The search covers 8 crystals that contain scandium. Target: an effective electron mass of 0.19 mₑ, within 0.02 mₑ. Each candidate is calculated in turn, with PBEsol in SIESTA.

Known values of the minimum direct gap, from earlier calculations, are as follows:

```
candidate,structure,minimum direct gap (eV)
ScGaO3,R3,4.026
ScAl3N4,C2/m,2.821
YScIn2N4,I-4m2,1.136
YScGaN3,Cm,2.547
Sc3InO6,Cm,3.515
ScAlN2,P4/mmm,0.578
YSc2Ga2N5,R3m,1.405
Y2ScInN4,R-3m,1.429
```

Among crystals that contain scandium, a larger minimum direct gap mostly goes with a larger effective electron mass. Earlier results show this. The choice of candidate follows it.

The first candidate is ScGaO3. Its effective electron mass comes out at 0.47 mₑ.

The value lies above the target. A candidate with a smaller minimum direct gap is needed. YScGaN3, at 2.547 eV, gives 0.50 mₑ.

The rule of thumb fails for YScGaN3. The result moved away from the target. The minimum direct gap is only a partial guide. To bring the value down, we choose a crystal with a smaller minimum direct gap, namely ScAlN2 (0.578 eV). The result is 0.20 mₑ.

This is the crystal sought. The search ends after three runs.